**Searching over biaxial strain in the (0001) plane for a target band gap in NaNbN2 (R-3m)**

The task is to find the biaxial strain in the (0001) plane at which NaNbN2 (R-3m) has a band gap of 1.18 eV. A result within 0.01 eV counts. We use SCAN in VASP 6.6.1. The answer must come from the settings we can actually run. Those are 0, +1, +2 and +3 %, and only those.

Our starting point is 0 %. There the value is 1.09 eV.

The first run sat at the edge of the available settings. Its result was too low, so every remaining candidate lies on one side. We try +2 % and get 1.20 eV.

The runs at 0 % and +2 % sit on either side of the target. A setting between them is next: +1 %. It gives 1.15 eV.

So the available settings are not fine enough. The target of 1.18 eV falls between the results for +1 % and +2 %, two neighbours, and both miss. The closer result is for +2 %: 1.20 eV. A linear estimate places the target at about +1.6 %.